## The pressure that brings KI (rock salt) to a chosen heat capacity at 300 K

The heat capacity at 300 K of KI (rock salt) should come to 24.75 J/(K·mol of atoms), within 0.06 J/(K·mol of atoms). The question is which pressure achieves this, and PBEsol calculations in VASP settle it. Runs were possible at a fixed set of values, namely 0, 1, 2, 3 and 4 GPa.

We start at 0 GPa. The result is 26.12 J/(K·mol of atoms). The first result, from an end of the range, was too high. All remaining settings lie on one side of it. The next choice is 1 GPa. That run returns 25.50 J/(K·mol of atoms). By a linear estimate, the target lies near 2.2 GPa. The next run uses the closest setting, 2 GPa. It returns 25.18 J/(K·mol of atoms). A straight line through the last two runs reaches the target at about 3.3 GPa. The nearest available setting is 3 GPa, which gives 24.94 J/(K·mol of atoms). Following a straight line through the last two points leads to about 3.8 GPa. The nearest setting on offer is 4 GPa, and it yields 24.78 J/(K·mol of atoms). It lies within the tolerance of the target. No further run is needed.